Tuning the mean nearest-neighbour distance of CdO (rock salt) through the pressure

The question addressed by these PBEsol calculations in Quantum ESPRESSO 7.5 is at which pressure the mean nearest-neighbour distance of CdO (rock salt) equals 2.298 Å, within a tolerance of 0.003 Å. Only the settings 0, 3, 6 and 12 GPa were available for the runs.

The first run, at 0 GPa, gives 2.351 Å.

At this point the result is too high. It is known that pressure usually brings the atoms closer together. This points the search toward 6 GPa, where the value is 2.322 Å.

A linear estimate from the last two results places the target near 11.0 GPa, so the next run is at 12 GPa, the closest available setting. It yields 2.297 Å.

That value is close enough to the target of 2.298 Å, and no further runs are needed.